To find the biaxial strain in the (001) plane at which Ba2ZrTiO6 (P4/mmm) had a volume per atom of 13.474 Å³, within 0.060 Å³, a series of PBEsol calculations was run in VASP. The calculations were restricted to the settings -3, -1.5, 0, +1.5 and +3 %, and no other values were accessible.

At 0 %, the first run gave 13.721 Å³.

The result up to this point had been too high. As stretching a crystal usually gives it more volume, −3 % lay on the side that should correct this, and it gave 13.159 Å³.

Drawing a straight line through the last two results placed the target near −1.3 %. The closest setting available was −1.5 %, and it gave 13.435 Å³.

This was within the tolerance, and the search ended there.

For reference, the runs were gathered in the following table in chronological order.

\begin{tabular}{lr}
\hline
strain (\%) & volume per atom (Å³) \\
\hline
0 & 13.721 \\
-3 & 13.159 \\
-1.5 & 13.435 \\
\hline
\end{tabular}